Identifying, among crystals that contain copper, a crystal with a specified volume per atom

The search covers 14 crystals that contain copper, of which one with a volume per atom of 26.8 Å³, to within 0.7 Å³, is required. Each candidate is calculated individually with PBEsol+U in VASP.

The mean atomic mass of each candidate, already known, is listed in the following table.

<table>
<tr><th>candidate</th><th>structure</th><th>mean atomic mass (u)</th></tr>
<tr><td>CeCu2BiSe2O2</td><td>P4mm</td><td>83</td></tr>
<tr><td>AlGaCu2Te4</td><td>I-4</td><td>92</td></tr>
<tr><td>VCu3Te4</td><td>P-43m</td><td>94</td></tr>
<tr><td>CuCl</td><td>wurtzite</td><td>49</td></tr>
<tr><td>ZnCu2GeTe4</td><td>I-4</td><td>97</td></tr>
<tr><td>AlGaCu2S4</td><td>I-4</td><td>44</td></tr>
<tr><td>AlGaCu2O4</td><td>C2/m</td><td>36</td></tr>
<tr><td>GaCuSe2</td><td>I-42d</td><td>73</td></tr>
<tr><td>AlCuO2</td><td>P6_3/mmc</td><td>31</td></tr>
<tr><td>GaCuO2</td><td>P6_3/mmc</td><td>41</td></tr>
<tr><td>Cu2ZnSnSe4</td><td>I-42m</td><td>78</td></tr>
<tr><td>AlGaCu2Se4</td><td>I-4</td><td>67</td></tr>
<tr><td>HfZnCu2S4</td><td>I-42m</td><td>62</td></tr>
<tr><td>Mg3Cu2O5</td><td>I4/mmm</td><td>28</td></tr>
</table>

The choice is guided by a trend in earlier results for crystals that contain copper: those with a higher mean atomic mass mostly show a larger volume per atom. The first candidate is CuCl, for which the volume per atom comes out as 18.6 Å³. The result lies below the target. A candidate with a higher mean atomic mass is therefore selected, namely CeCu2BiSe2O2, at 83 u, and its calculation yields 16.8 Å³. The result for CeCu2BiSe2O2 has moved away from the target, contrary to the rule of thumb, which indicates that the mean atomic mass is not the only factor involved. The search nonetheless continues. To raise the result, the search moves to a higher mean atomic mass, selecting ZnCu2GeTe4 (97 u). The value obtained is 26.5 Å³. With this value, the crystal meets the target of 26.8 Å³ and the search is complete after three runs.